Screening crystals that contain phosphorus for a chosen bulk modulus

Which of these 8 crystals that contain phosphorus has a bulk modulus of 60.67 GPa? We accept anything within 6.00 GPa and check candidates one by one with GFN1-xTB calculations in tblite 0.8.0.

From earlier calculations, we already know the volume per atom of each candidate:

```
candidate     structure  volume per atom (Å³)
Al8As5P3           Amm2                 21.51
B5P3N2             Imm2                  9.33
In6As3P2N          P31m                 25.20
AlIn3P3N           P3m1                 22.90
In7As3P4            R3m                 27.15
B6As2PN3           P31m                  9.49
AlGa2In2P5          R3m                 23.50
AlGa3In2AsP5         P1                 23.26
```

To choose the next candidate, we lean on earlier results for crystals that contain phosphorus, which show that those with a larger volume per atom mostly have a lower bulk modulus. We start with B5P3N2, and its bulk modulus comes out as 220.49 GPa. The result exceeds the target. The next choice, In6As3P2N, has a larger volume per atom of 25.20 Å³ and gives 58.75 GPa. This result is close enough to 60.67 GPa, which makes it the crystal we were after.